The task is to find the pressure at which RbK2BiCl6 (Fm-3m) has a minimum direct gap of 3.672 eV, to within 0.005 eV. Calculations with LDA, run in VASP 6.6.1, are used for this. The crystal structures were relaxed beforehand with PBEsol. For this question, the available settings are 0, 1.5, 3 and 4.5 GPa only.

At 0 GPa, the starting point, the result is 3.764 eV. An extreme setting was used first, and the value it produced is above the target. Because no setting lies further out, the search proceeds inward to 3 GPa, which gives 3.713 eV.

From a linear estimate based on the last two runs, the target should be reached at roughly 5.4 GPa. The nearest available setting is 4.5 GPa, so the next run is made there. It gives 3.671 eV. This agrees with the target of 3.672 eV to within the tolerance, which ends the search after three runs.